Choosing the pressure for a target lattice parameter a in GaSb (zinc blende)

Our goal here: a lattice parameter a of 5.8765 Å for GaSb (zinc blende), within 0.0100 Å, by choosing the right pressure. All runs are done with PBEsol in Quantum ESPRESSO. The available settings are 0, 2, 4, 6 and 8 GPa. Nothing in between can be computed.

We start at 0 GPa and get 6.1073 Å. It helps to remember that pressure usually shortens the lattice parameters. Our value is too high, so 4 GPa is the next setting on the right side, and it gives 5.9767 Å. The linear estimate from the last two runs is about 7.1 GPa. At 8 GPa, the nearest available setting, we get 5.8756 Å. This is within the tolerance of the target, so the search stops here.